Which biaxial strain in the (001) plane gives Al2CoO4 (spinel) a mean nearest-neighbour distance of 1.9328 Å, within 0.0010 Å? We find out by calculation with PET-OMat-S in UPET. Runs are available only at 0, +1.2, +2.4 and +3.6 %.

The search starts at 0 %, which gives 1.9400 Å.

The search starts at the edge of the range of settings. That first value is already too high. So every remaining candidate lies on one side. Next comes +1.2 %. The result is 1.9329 Å.

That result is close enough to the target of 1.9328 Å. The search stops here.